To establish the biaxial strain in the (0001) plane at which the electronic permittivity of MgSiN2 (P3m1) equaled 4.78 to within 0.01, a series of PBE calculations was run in VASP 6.6.1. Only the settings 0, +0.5, +1 and +1.5 % were available for the calculations.

The search began at 0 %, which gave 4.75.

With the first result too low at an end of the available range, all remaining candidates lay on a single side. +0.5 % was tried next and gave 4.78. With this value within the tolerance, the search ended.